We have 16 crystals of four elements and want one whose formation energy is −1.87 eV/atom, plus or minus 0.10 eV/atom. One candidate at a time, we calculate it with PBEsol in Quantum ESPRESSO.

Earlier calculations give us the mean nearest-neighbour distance for each candidate. They are collected here:

```
candidate           mean nearest-neighbour distance (Å)
HfTa2NbN4 (Pmm2)                                   2.21
AlB2PN2 (Cm)                                       1.60
Zn2CdHgS4 (R3m)                                    2.39
TiCdH2O4 (Pm)                                      1.42
Sr2HfTaO6 (I4/m)                                   2.14
LaYAl2S6 (R32)                                     2.45
CoNi2PdGe4 (Pm)                                    2.35
Sr2ScNbO6 (I4/mmm)                                 2.14
Y2ScAlO6 (P-6m2)                                   2.01
Cs2GeI3Cl3 (R3m)                                   2.78
HfCoCu2Se4 (I-42m)                                 2.38
Zr8Te3SeN8 (Imm2)                                  2.32
Sn2Sb2Te4Se (Cm)                                   2.92
ScInSi2O7 (C2)                                     1.72
Al2GaSb2P (P3m1)                                   2.51
Li2NbBiO6 (R-3)                                    1.97
```

The choice is guided by earlier results for crystals of four elements, in which a larger mean nearest-neighbour distance mostly came with a higher formation energy. First we calculate HfTa2NbN4. The result is −1.41 eV/atom. Since that's too high, we look for a smaller mean nearest-neighbour distance. For Li2NbBiO6 the mean nearest-neighbour distance is 1.97 Å, and the result is −1.91 eV/atom. That meets the target of −1.87 eV/atom within the tolerance, so this crystal is the answer. The search took two runs.